We want to find the biaxial strain in the (001) plane at which MnFeNi6 (P4/mmm) has a volume per atom of 11.016 Å³, give or take 0.020 Å³. To get there we run MEAM calculations in LAMMPS. Keep in mind that runs are possible only at -3.6, -2.4, -1.2 and 0 %, and at no other setting.

Starting at 0 %, we get 11.265 Å³. The result is too high. It helps to recall that stretching a crystal usually gives it more volume. Following that, we try −2.4 %, which gives 11.009 Å³. This is close enough to 11.016 Å³, and we can stop after two runs. Between the runs, we can interpolate: exactly 11.016 Å³ would come at about −2.33 %.